The strain along [010] under uniaxial stress is varied until the calculated volume per atom of ScAl2GaN4 (Pm) comes within 0.01 Å³ of 11.66 Å³. All runs use PET-MAD-S 1.6 in UPET 0.3.1. Results may be obtained at 0, +0.75, +1.5 and +2.25 %, but not at intermediate or other settings.

Starting at 0 %, the calculation gives 11.59 Å³.

At this stage the result was too low. It is known that stretching a crystal usually gives it more volume. Accordingly, the search moved to +0.75 %, where the calculated value was 11.63 Å³.

A straight line through the last two runs reaches the target at about +1.31 %. The nearest available setting, +1.5 %, gives 11.67 Å³.

This satisfies the tolerance. In total the search comprised three runs.